Finding a crystal with a chosen effective hole mass among sheets that contain antimony

Which of 9 sheets that contain antimony has an effective hole mass of 0.6 mₑ, within 0.1 mₑ? To find out, I calculated the effective hole mass for one candidate at a time. I used PBE+D3(BJ) in GPAW 26.7.0. Earlier calculations give the band gap for every candidate. We collect them in the following table.

```
candidate              form  band gap (eV)
BiSbSe2I2          2 layers           1.40
Bi2Sb2Te4SeS   single layer           0.87
Sb2IBrO2       single layer           1.23
AgSbBr4            2 layers           1.39
ScSb3Te4Se2        2 layers           0.30
BiSbI6         single layer           2.31
Bi2Sb2Te2Se3S      2 layers           0.62
SbAsI6             2 layers           1.98
Sc2BiSbTe2Se4  single layer           1.33
```

Earlier results for sheets that contain antimony show a trend. Those with a larger band gap mostly have a larger effective hole mass. We use this to guide the choice.

1. The first candidate is Bi2Sb2Te2Se3S. Its effective hole mass comes out as 0.8 mₑ.
2. This result is too high. So the next candidate should have a smaller band gap. I chose ScSb3Te4Se2, with a band gap of 0.30 eV. It gives 0.5 mₑ.

This crystal meets the target. No further candidates need to be checked.